# Which of the crystals that contain germanium has the wanted shear modulus

We search 11 crystals that contain germanium for one with a shear modulus of 62.6 GPa, within 3.0 GPa. One candidate at a time is calculated with rigid-ion Morse in LAMMPS.

From earlier calculations, the mean nearest-neighbour distance of every candidate is already known:

| candidate | structure | mean nearest-neighbour distance (Å) |
|---|---|---|
| GeO2 | Pa-3 | 1.9392 |
| Si6GeSnO16 | C2 | 1.6140 |
| Mg2GeSnO6 | Cm | 1.8701 |
| MgZnGe2O6 | R3 | 1.8762 |
| BaCaGe2O6 | P4/mmm | 2.0527 |
| Mg2Zn2Ge3SnO12 | R3 | 1.9057 |
| GeSnO4 | P-42_1m | 1.9309 |
| Zr3GeO8 | Cmmm | 1.9869 |
| Mg2GeO4 | P-3m1 | 1.8223 |
| GeSn3O8 | R-3 | 1.9657 |
| Zr3GeO8 | R-3m | 2.1135 |

Among crystals that contain germanium, a larger mean nearest-neighbour distance mostly goes with a higher shear modulus, as earlier results show. We use this to choose among the candidates.

We start with Si6GeSnO16, which gives 26.6 GPa. Too low. Following the rule of thumb, we pick Mg2GeO4, with a larger mean nearest-neighbour distance of 1.8223 Å. The result is 48.0 GPa. From the last two results, a straight line points to a mean nearest-neighbour distance near 1.9644 Å. GeSn3O8 is nearest among those left, with 1.9657 Å, and gives 127.8 GPa. Linear estimate from the last two results: mean nearest-neighbour distance about 1.8485 Å. The nearest remaining candidate, Mg2GeSnO6 at 1.8701 Å, gives 56.4 GPa. Linear estimate: a mean nearest-neighbour distance of about 1.8784 Å. Nearest candidate left: MgZnGe2O6, with 1.8762 Å. Result: 89.7 GPa. No crystal was found. To see why the search stops, compare two facts. First, the results so far and the search rule require a mean nearest-neighbour distance between 1.8701 Å and 1.8762 Å. Second, none of the candidates not yet tried lies in that range. The result nearest to the range was 56.4 GPa, for Mg2GeSnO6.